To find which of 10 films that contain aluminium reaches an electron affinity of 5.19 eV within 0.05 eV, calculations with PBE+D3(BJ) in CP2K are made candidate by candidate. Prior to the calculations, PBE was used to relax the crystal structures.

Earlier calculations provide the band gap for every candidate, as collected in the following table.

| candidate | crystal structure | film | band gap (eV) |
|---|---|---|---|
| LiAlO2(11-20) | R-3m | 5.7 Å | 3.52 |
| GaAlSb2(11-20) | R3m | 4.4 Å | 1.17 |
| Ga3AlAs4(010) | Cm | 10.2 Å | 1.27 |
| Al3B3PN5(11-20) | – | 9 Å, P at the surface | 1.71 |
| Al3SbAsP(010) | Imm2 | 4.1 Å | 1.40 |
| Al3As2P(11-20) | P3m1 | 6.0 Å | 0.32 |
| Al5P4N(100) | Imm2 | 5.6 Å | 0.45 |
| AlGaPN(11-20) | R3m | 5.3 Å | 0.65 |
| AlInAsP(11-20) | R3m | 8.2 Å | 1.37 |
| Al2In3Sb3As2(100) | Imm2 | 4.4 Å | 1.05 |

The choice is guided by earlier results for films that contain aluminium: in these, a larger band gap mostly comes with a smaller electron affinity.

The first candidate is Al2In3Sb3As2(100), and its electron affinity comes out as 3.90 eV. The value falls short, so the choice falls on a smaller band gap: Al3As2P(11-20) (0.32 eV) yields 5.18 eV. The crystal thus meets the target within the tolerance, and the search ended.